The task is to find which of 14 films with (100) faces comes to an ionisation energy of 6.473 eV, allowing 0.100 eV. The candidates are calculated with PBE0@PBE in GPAW, one at a time. For the relaxation of the crystal structures, PBE was used, a different method from the one behind these values. For each candidate, the band gap has been calculated before, and the values are given in the table below.

<table>
<tr><th>candidate</th><th>crystal structure</th><th>film</th><th>band gap (eV)</th></tr>
<tr><td>YNbO4(100)</td><td>P2_1</td><td>10.4 Å</td><td>5.47</td></tr>
<tr><td>Cd3TeSeS(100)</td><td>Imm2</td><td>4.4 Å</td><td>3.08</td></tr>
<tr><td>Tl2CdSnTe4(100)</td><td>I-42m</td><td>8.7 Å</td><td>2.21</td></tr>
<tr><td>SnO2(100)</td><td>–</td><td>7 Å, O at the surface</td><td>3.55</td></tr>
<tr><td>Al2BN3(100)</td><td>Cmc2_1</td><td>4.5 Å</td><td>3.60</td></tr>
<tr><td>ZrO2(100)</td><td>P4_2/nmc</td><td>7.2 Å</td><td>6.16</td></tr>
<tr><td>SiGeN2O(100)</td><td>P2_1</td><td>14.5 Å</td><td>5.12</td></tr>
<tr><td>YClO(100)</td><td>P4/nmm</td><td>9.8 Å</td><td>6.47</td></tr>
<tr><td>MgZnO2(100)</td><td>Pmn2_1</td><td>6.6 Å</td><td>4.66</td></tr>
<tr><td>Al2O3(100)</td><td>C2/m</td><td>11.6 Å</td><td>6.82</td></tr>
<tr><td>YTeF(100)</td><td>P4/nmm</td><td>10.1 Å</td><td>2.45</td></tr>
<tr><td>BaBrCl(100)</td><td>P4/nmm</td><td>4.9 Å</td><td>7.12</td></tr>
<tr><td>HfO2(100)</td><td>P4_2/nmc</td><td>5.4 Å</td><td>5.02</td></tr>
<tr><td>SrCaH4(100)</td><td>Pmn2_1</td><td>9.3 Å</td><td>4.80</td></tr>
</table>

Previous results for films with (100) faces indicate that the ionisation energy is mostly higher where the band gap is larger. This relation guided the search.

For the first candidate, SrCaH4(100), the calculated ionisation energy is 5.357 eV.

The value is too low. The next choice is therefore YClO(100), which has a larger band gap of 6.47 eV, and its result is 7.501 eV.

A linear estimate points to a band gap of about 5.67 eV. Among the remaining crystals, YNbO4(100) is closest (5.47 eV). For it, 8.357 eV is found.

The result for YNbO4(100) does not follow the rule of thumb and lies further from the target. This means that other things besides the band gap play a part, and the search goes on. Since the result is above the target, a crystal with a smaller band gap is chosen next. This is HfO2(100), whose band gap is 5.02 eV, and it gives 6.446 eV.

This matches the target of 6.473 eV within the tolerance, so the search among the crystals ends here.